This memo reports a search for the biaxial strain in the (100) plane at which Si7C (Amm2) has a density of 2.49 g/cm³, to within 0.01 g/cm³. All runs use MACE-MPA-0 in MACE. Runs are available only at -1.2, 0, +1.2 and +2.4 %.

A first calculation at 0 % returns 2.45 g/cm³.

So far the value is too low, and stretching a crystal usually lowers its density. On that basis −1.2 % is next. Outcome: 2.49 g/cm³. This lies within tolerance of the target of 2.49 g/cm³, and the search ends after two runs.